Selecting among crystals that contain oxygen by density

The aim is to find, among 9 crystals that contain oxygen, a crystal whose density comes to 4.6 g/cm³ within 0.2 g/cm³. The density of one candidate at a time is calculated with PBEsol in VASP 6.6.1. The known mean atomic masses of the candidates are given in the table that follows.

<table>
<tr><th>candidate</th><th>mean atomic mass (u)</th></tr>
<tr><td>HfCrO2 (P321)</td><td>65.62</td></tr>
<tr><td>V2ZnO4 (I4_1/amd)</td><td>33.04</td></tr>
<tr><td>HfTa2WO8 (P-1)</td><td>71.02</td></tr>
<tr><td>ZrHf3O8 (Cmmm)</td><td>62.89</td></tr>
<tr><td>Rb3TaNb2O9 (Cm)</td><td>51.14</td></tr>
<tr><td>YTiO3 (R-3c)</td><td>36.95</td></tr>
<tr><td>LaLuAl2O6 (Imm2)</td><td>46.38</td></tr>
<tr><td>BaSO3 (P2_1/m)</td><td>43.48</td></tr>
<tr><td>Mg2Co3O5 (I-4m2)</td><td>30.54</td></tr>
</table>

Among crystals that contain oxygen, earlier results indicate that a higher mean atomic mass mostly goes with a higher density, so the search was steered by the mean atomic mass of each candidate. A first calculation, for ZrHf3O8, returns 9.8 g/cm³. To bring the value down, the search turns to Mg2Co3O5, which has a lower mean atomic mass of 30.54 u. Its result is 4.6 g/cm³. This crystal is therefore the one the search was looking for, found after two runs.